Among 12 crystals of space group Imm2, we want one whose shear modulus comes to 35.3 GPa, within 0.5 GPa. The calculations use GFN1-xTB in tblite 0.8.0, one candidate at a time. Earlier calculations give us the mean nearest-neighbour distance of every candidate, listed here:

```
candidate  mean nearest-neighbour distance (Å)
B5P3N2                                  1.7261
GaIn4AsP4                               2.5376
AlGa2As3                                2.4443
Al2InP3                                 2.4143
Al3AsP2                                 2.3885
AlGa4As5                                2.4661
AlGa2As2P                               2.4133
SiGeSn2                                 2.5006
AlGaInP3                                2.4360
Al4GaAs5                                2.4221
Si3GeSn2                                2.5082
SiGe2Sn3                                2.5893
```

To choose well, we use what earlier results show for crystals of space group Imm2, namely that a larger mean nearest-neighbour distance mostly comes with a lower shear modulus.

We begin with Si3GeSn2, and the result is 24.5 GPa. We are below the target, which points to a smaller mean nearest-neighbour distance. The next candidate is AlGa2As3, with a mean nearest-neighbour distance of 2.4443 Å, and it gives 28.4 GPa. The linear estimate from the last two results is a mean nearest-neighbour distance of about 2.3312 Å. Among those left, Al3AsP2 is nearest at 2.3885 Å, and its result is 35.4 GPa. We have found our crystal, so the search is finished.